For Ag (fcc), the goal is a lattice parameter a of 3.9750 Å within 0.0050 Å, and the pressure that gives it is sought through PBEsol calculations in Quantum ESPRESSO. Runs are possible at 0, 3, 6, 9 and 12 GPa only, so the answer has to be one of these settings.

A first run is made at 3 GPa and gives 4.0246 Å. The value so far is too high. Since pressure usually shortens the lattice parameters, the next setting is 9 GPa, which gives 3.9720 Å. This is within the tolerance, and the search ends after two runs. For exactly 3.9750 Å, interpolation between the runs gives about 8.66 GPa.